## Films with (0001) faces that contain tin: a search on work function

Target: a work function of 4.7 eV, within 0.1 eV. The candidates are 12 films with (0001) faces that contain tin. We run PBEsol calculations in VASP, one crystal after another. Earlier calculations give the mean nearest-neighbour distance of each candidate. The table below lists them.

| candidate | crystal structure | film | mean nearest-neighbour distance (Å) |
|---|---|---|---|
| Cu6RhSn(0001) | – | 8 Å, Rh at the surface | 2.562 |
| Ag9SnPb2(0001) | – | 7 Å, Pb at the surface | 2.920 |
| Ag3Sn(0001) | P6_3/mmc | 4.7 Å | 2.921 |
| Mn3Sn(0001) | P6_3/mmc | 6.4 Å | 2.531 |
| CrSn2(0001) | – | 10 Å, Cr at the surface | 2.787 |
| CrMoSn4(0001) | – | 10 Å, Mo at the surface | 2.770 |
| Fe3Sn(0001) | P6_3/mmc | 6.4 Å | 2.485 |
| SnBi(0001) | – | 8 Å, Sn at the surface | 2.957 |
| Cu3Sn(0001) | P6_3/mmc | 6.4 Å | 2.617 |
| GaInAu2Sn(0001) | – | 13 Å, Sn at the surface | 2.706 |
| Cu6IrSn(0001) | – | 8 Å, Ir at the surface | 2.559 |
| In2Ag9Sn(0001) | – | 7 Å, In at the surface | 2.917 |

In earlier results for films with (0001) faces that contain tin, candidates whose mean nearest-neighbour distance is larger mostly have a work function that is smaller. We rely on this when choosing. The first candidate is CrSn2(0001). Its work function comes out as 4.2 eV. Since the value is too low, we look for a smaller mean nearest-neighbour distance. Fe3Sn(0001) has 2.485 Å. It gives 4.7 eV. This crystal matches the target within the tolerance. The search is done.